# Which of the crystals that contain niobium meets a set volume per atom

Which of 10 crystals that contain niobium has a volume per atom of 19.858 Å³, within 0.300 Å³? We calculate the volume per atom one candidate at a time with r2SCAN in VASP 6.6.1.

The table below lists the mean atomic mass of each candidate, which is already known.

```
candidate  structure  mean atomic mass (u)
Ti2NbN3         Pmmm                    38
TiNb4Ru5      P4/mmm                    92
TaNbAs2           Pm                   106
HfNb2N3         P2/m                    68
Nb15In         Pm-3m                    94
NbAlCuRu        Pmmm                    71
CsNbO3          P4mm                    55
TiNbCN            Cm                    42
TaNb3P4         R-3m                    73
Nb2Si3C5         R3m                    33
```

For crystals that contain niobium, earlier results mostly pair a higher mean atomic mass with a larger volume per atom. Candidates are picked with this in mind. Starting from Nb15In, the calculated volume per atom is 18.196 Å³. Since the result falls short, the next pick has a higher mean atomic mass: TaNbAs2 at 106 u, yielding 20.026 Å³. Here the search ends, since this is the crystal that was looked for.